Matching a wanted density within crystals of space group R-3m

The task is to find, among 13 crystals of space group R-3m, one with a density of 5.890 g/cm³ (within 0.500 g/cm³). Candidates are calculated one by one using RPBE in VASP 6.6.1. Already known for all candidates is the mean atomic mass, listed below.

| candidate | mean atomic mass (u) |
|---|---|
| Bi | 209 |
| PdPt | 151 |
| Pd2Bi2Te | 152 |
| Te | 128 |
| B | 11 |
| BiTe | 168 |
| GaP | 50 |
| Sb | 122 |
| CaO | 28 |
| Li | 7 |
| P | 31 |
| FeAu | 126 |
| CuAu | 130 |

Earlier results for crystals of space group R-3m show that those with a higher mean atomic mass mostly have a higher density. We use this to choose the next candidate.

Candidate one is Pd2Bi2Te, which gives 9.533 g/cm³. That is too high, so next is a crystal with a lower mean atomic mass. This is Sb, at 122 u, and it gives 6.095 g/cm³. That matches 5.890 g/cm³ within the tolerance, so this is our crystal.